**Dependence of the density of ZrS2 (CdI2 type) on pressure**

The search determines the pressure at which the density of ZrS2 (CdI2 type) reaches 4.23 g/cm³ to within 0.03 g/cm³, using PBE+D3(BJ) calculations in the unnamed plane-wave code. The computed data cover only the settings 0, 0.9, 1.8, 2.1, 4.2, 4.5, 9, 15, 18, 22.5, 30, 45 and 60 GPa.

The first run, at 0 GPa, gives 3.94 g/cm³. It is known that pressure raises the density. As the value obtained so far is too low, 0.9 GPa is chosen next and yields 4.04 g/cm³. By a straight line through the two latest runs, the target lies at about 2.61 GPa, so 2.1 GPa is next, giving 4.14 g/cm³. A straight line through the last two runs reaches the target at about 3.18 GPa, and the nearest available setting, 4.2 GPa, gives 4.30 g/cm³. The search finds no suitable setting. Results for 2.1 GPa and 4.2 GPa, which are neighbours, bracket 4.23 g/cm³ without either falling within the tolerance. Interpolating linearly between them gives about 3.28 GPa, while the closest actual setting is 4.2 GPa, at 4.30 g/cm³.